MgO (rock salt): biaxial strain in the (111) plane required for a target maximum zone-centre phonon frequency without LO shift

For MgO (rock salt), the aim is a maximum zone-centre phonon frequency without LO shift of 404.4 cm⁻¹, within 4.0 cm⁻¹, by adjusting the biaxial strain in the (111) plane. Each run is calculated with PBE in Quantum ESPRESSO 7.5. Calculations are available only at -2.4, -1.2, 0, +1.2 and +2.4 %.

A first calculation at +2.4 % gives 329.0 cm⁻¹. The first run, at the extreme end of the available settings, gives a value below the target, so only the settings on one side remain. The next is 0 %, which gives 365.9 cm⁻¹.

A straight line through the last two runs reaches the target at about −2.5 %. The nearest available setting, −2.4 %, gives 404.5 cm⁻¹. The search thus ends after three runs, the target of 404.4 cm⁻¹ being met within the tolerance.